# Target minimum direct gap among crystals of three elements

Search over 13 crystals of three elements for a minimum direct gap of 7.1 eV within 0.3 eV. Method: PBE0 in VASP, one candidate per run. Structures: relaxed with PBE before these calculations.

The mean atomic mass, already known, is listed for each candidate:

```
candidate           mean atomic mass (u)
Si3GeO8 (C2)                        23.7
HfSi2O6 (C222)                      36.7
In4SbAs3 (P-43m)                   100.7
HfTiO4 (P-4m2)                      48.4
TaSbO5 (I4mm)                       54.7
Li8PbO6 (R-3)                       23.9
Sc2InN3 (I4/mmm)                    41.1
ScInSe3 (P6_3/mmc)                  79.3
Mg2SnO4 (spinel)                    33.0
SrSnO3 (Pnma)                       50.9
ZnSnAs2 (P3m1)                      83.5
Al2Ga3N5 (I-4m2)                    33.3
RbIO4 (F-43m)                       46.1
```

For crystals of three elements, earlier results link a higher mean atomic mass mostly to a smaller minimum direct gap. The next candidate is picked accordingly.

First: In4SbAs3, giving 0.8 eV.

Too low, hence Mg2SnO4, with mean atomic mass 33.0 u, which is lower. It gives 4.2 eV.

Too low. Next is Si3GeO8, whose mean atomic mass is lower (23.7 u). Result: 7.3 eV.

This matches 7.1 eV within the tolerance, so this crystal is the one looked for.